## Finding the biaxial strain in the (0001) plane that gives MoSe2 (P6_3/mmc) a target strain normal to the plane

Using PBE+D3(BJ) in VASP, the biaxial strain in the (0001) plane was adjusted from run to run to bring the strain normal to the plane of MoSe2 (P6_3/mmc) to 1.034 %, within 0.100 %. The available settings are limited to -3, -1.5, +1.5 and +3 %.

The first run, at +1.5 %, gives -0.588 %. The current value is too low, and a crystal that is stretched in a plane usually gets thinner across it. The search therefore continued with -3 %, which produced 1.301 %. As the target is bracketed by -3 % and +1.5 %, a calculation at the intermediate setting -1.5 % follows, giving 0.635 %. No setting meets the target. The results for the neighbouring settings -3 % and -1.5 % lie either side of 1.034 %, but neither falls within the tolerance. The closer of the two is -3 %, at 1.301 %, and a straight line between them reaches 1.034 % at about -2.4 %.